The question here is which of 10 crystals that contain palladium has a band gap of 3.7 eV, within 0.1 eV. We calculate the band gap for one candidate at a time with HSE06@PBE in GPAW 26.7.0. Before these calculations, all structures were relaxed with PBE. Here are the candidates with their known mean atomic mass:

| candidate | mean atomic mass (u) |
|---|---|
| CdPdO2 (Pmna) | 63 |
| Sr4PdO6 (R-3c) | 50 |
| CsKPdBr4 (Pmmm) | 85 |
| Ca4PdO6 (R-3c) | 33 |
| Rb4PdPtF12 (R-3m) | 48 |
| Ba4PdO6 (R-3c) | 68 |
| BaPdF4 (I4/mcm) | 53 |
| CsRb3Pd2Bi2As2 (Amm2) | 117 |
| Mg4PdO6 (R-3c) | 27 |
| Cs3RbPd2Bi2As2 (Amm2) | 126 |

Among crystals that contain palladium, a higher mean atomic mass has mostly gone together with a smaller band gap in earlier results, which helps guide the choice here. Starting with CsKPdBr4, we get 2.7 eV. Since that falls short, we go for a lower mean atomic mass. BaPdF4, with a mean atomic mass of 53 u, gives 3.5 eV. A linear estimate from the last two results points to a mean atomic mass of roughly 45 u. The closest remaining candidate is Rb4PdPtF12, at 48 u, which gives 3.8 eV. This is close enough to the target of 3.7 eV, so the search ends with this crystal after three runs.